The strain along [1-100] under uniaxial stress is varied until the density of HfTaVS6 (P3m1) comes to 5.960 g/cm³, within 0.008 g/cm³. The runs use PBE+D3(BJ) in VASP 6.6.1. Runs can only be done at -2, -1, 0, +1 and +2 %.

Starting at +1 %, the calculation gives 5.880 g/cm³.
So far the result is too low. It is known that stretching a crystal usually lowers its density. This points to 0 % as the next setting, which gives 5.918 g/cm³.
A straight line through the last two points crosses the target at about -1.1 %. Of the available settings, -1 % is nearest. It gives 5.956 g/cm³.
This is within the tolerance. The search is complete.

For reference, the runs described so far are listed below in their original order.

| strain (%) | density (g/cm³) |
|---|---|
| 1 | 5.880 |
| 0 | 5.918 |
| -1 | 5.956 |